Al3B5N8 (Imm2): lattice parameter a as controlled by pressure

Using rev-vdW-DF2 in VASP, the pressure was adjusted from run to run to bring the lattice parameter a of Al3B5N8 (Imm2) to 2.689 Å, within 0.001 Å. The available settings are limited to 0, 1.5, 3 and 4.5 GPa.

The search begins at 3 GPa, which yields 2.693 Å. The current value is too high, and pressure usually shortens the lattice parameters. The search therefore continued with 4.5 GPa, which produced 2.688 Å. This is within the tolerance of the target, so the search ends here. Between the runs, an interpolated estimate for exactly 2.689 Å is 4.20 GPa.